Which of the crystals that contain hafnium has the density we are after?

We have 13 crystals that contain hafnium and want one whose density is 9.3 g/cm³, give or take 0.1 g/cm³. The density is calculated with VASP 6.6.1 at the PBE+D3(BJ) level, one crystal at a time.

We can make use of the mean atomic mass, which is known for every candidate and given in this table.

```
candidate,structure,mean atomic mass (u)
HfSnPbC,Pmm2,129.10
Hf4SeS7,Pm,84.78
Hf2Sn2Se3S5,Cm,82.63
HfWSe3S,P3m1,105.22
HfSn4Se2S8,P3m1,71.18
ZrHfSe2S2,P3m1,81.96
HfSnTeSe3,P3m1,110.29
HfReSe2S2,P-6m2,97.79
HfPt2Se5S,Cm,110.62
Hf2CO2,I4/mmm,80.20
Hf2TiSnS8,Cm,65.00
Hf3Te3Se2S,Cm,123.14
Hf3Ta2Se8S2,Cm,106.22
```

For crystals that contain hafnium, earlier results suggest that the density is mostly higher where the mean atomic mass is higher. This is our guide in choosing the next candidate.

1. We begin with HfSn4Se2S8, which gives a density of 5.1 g/cm³.
2. That falls short of the target, so we choose a candidate with a higher mean atomic mass, namely HfSnPbC at 129.10 u. The calculation gives 9.3 g/cm³.

This is within the tolerance, so this crystal is the one we were looking for.